Among 11 crystals that contain sulfur, which reaches a volume per atom of 11.85 Å³ to within 0.40 Å³? Calculations with the unnamed code at the r2SCAN+D3(BJ) level, one crystal at a time, decide it.

Known values of the mean atomic mass for the candidates:

| candidate | mean atomic mass (u) |
|---|---|
| Zn3CdS2O2 (Amm2) | 50.58 |
| In2Bi2Te3S3 (Pm) | 112.66 |
| ZrHfTi2S8 (P-1) | 51.83 |
| MoSeS (R3m) | 68.99 |
| In2Cu2SeS3 (C2) | 66.49 |
| Zr2Se3S (P2_1) | 75.24 |
| NbSO (Pm) | 46.99 |
| WMo3Se4S4 (Cm) | 76.32 |
| NbReS4 (P-6m2) | 67.89 |
| TaPtS4 (P2/m) | 84.05 |
| H6C14SN2OF2 (P-1) | 11.09 |

The choice is guided by earlier results for crystals that contain sulfur: where the mean atomic mass is higher, the volume per atom is mostly larger.

For NbReS4, the first candidate, the result is 18.49 Å³. Too high. Next is H6C14SN2OF2, with the lower mean atomic mass of 11.09 u, giving 10.95 Å³. Too low. Next is NbSO, with the higher mean atomic mass of 46.99 u, giving 16.70 Å³. No untried candidate has a mean atomic mass between 11.09 u and 46.99 u, the range indicated by the results and the search rule. The search therefore ends after three runs without a match, with H6C14SN2OF2 closest at 10.95 Å³.